### B2SbP (R3m): biaxial strain in the (0001) plane required for a given volume per atom

This report covers a search for the biaxial strain in the (0001) plane that gives B2SbP (R3m) a volume per atom of 15.367 Å³ within 0.040 Å³, based on rev-vdW-DF2 calculations in CP2K 2026.2. Only 0, +1, +2 and +3 % are available as settings for the runs.

The initial calculation is made at +3 % and returns 15.912 Å³. Status: the value is too high. It is known that stretching a crystal usually gives it more volume. Setting +2 % lies on the side this indicates, and its result is 15.638 Å³.

A straight line through the two latest points meets the target near +1.0 %, so +1 % is chosen. Result: 15.368 Å³. That meets the target of 15.367 Å³ within the set tolerance, so no further runs are needed.